# Searching crystals of space group P6_3mc for a target band gap

Which of 15 crystals of space group P6_3mc has a band gap of 0.960 eV, within 0.100 eV? We calculate the band gap for one candidate at a time, with HSE06 in VASP. The structures themselves were not relaxed here. That was done before, with r2SCAN.

We already know the mean atomic mass of all candidates. Here it is.

```
candidate  mean atomic mass (u)
SiSn                       73.4
Ga4SbP3                    61.7
TiSi2C3                    23.3
CuTeCN                     54.3
SrSnO3                     50.9
GeC                        42.3
CdS                        72.2
Ga4SbAs3                   78.2
ZnHgSe2                   106.0
KSnSb                      93.2
Mg2ZnO3                    27.0
LiCdSb                     80.4
CuSeCN                     42.1
Ga4SbN3                    55.3
SiGe                       50.4
```

For crystals of space group P6_3mc, earlier results point one way. When the mean atomic mass is higher, the band gap is mostly smaller. That helps decide which candidate to try. KSnSb comes first. It gives 0.691 eV. The result is below the target. We turn to a crystal with a lower mean atomic mass: LiCdSb, at 80.4 u. Its result is 0.670 eV. The result for LiCdSb moved away from the target, against the rule of thumb. So the mean atomic mass is not all that counts. The search goes on. To bring the value up, we need a lower mean atomic mass. SiSn has 73.4 u and gives 0.950 eV. So the search has found its crystal. It took three runs.